Sought: a crystal among 10 crystals of the CsCl type whose mean nearest-neighbour distance is 2.8218 Å, within 0.0080 Å. The mean nearest-neighbour distance is obtained with revPBE in SIESTA, for one candidate at a time. The following table gives the known mean atomic mass of each candidate.

```
candidate  mean atomic mass (u)
MnZn                         60
HfRu                        140
IrRu                        147
AlCu                         45
NbW                         138
ZnAg                         87
TiRu                         74
LiZn                         36
TiNi                         53
ZrRu                         96
```

A trend known from earlier results for crystals of the CsCl type was used: a higher mean atomic mass mostly goes with a larger mean nearest-neighbour distance.

First, TiRu is calculated, giving a mean nearest-neighbour distance of 2.6846 Å.

With the result too low, NbW is taken next, as its mean atomic mass of 138 u is higher. It gives 2.8197 Å.

The target of 2.8218 Å is matched within the tolerance by this crystal, and the search was closed after two runs.